To find the strain along [1-100] under uniaxial stress at which Zr2WMoS8 (P3m1) has a mean nearest-neighbour distance of 2.4843 Å (within 0.0001 Å), I ran a series of PBE+D3(BJ) calculations in VASP. The available settings are limited to -1.5, -0.75, 0, +0.75 and +1.5 %, so the answer has to be taken from among these.

At 0 %, the calculation gives 2.4840 Å.

Because stretching a crystal usually moves its atoms apart, and the current value is too low, the appropriate next step is +0.75 %. The run there gives 2.4843 Å. The result is within the tolerance, which ends the search after two runs.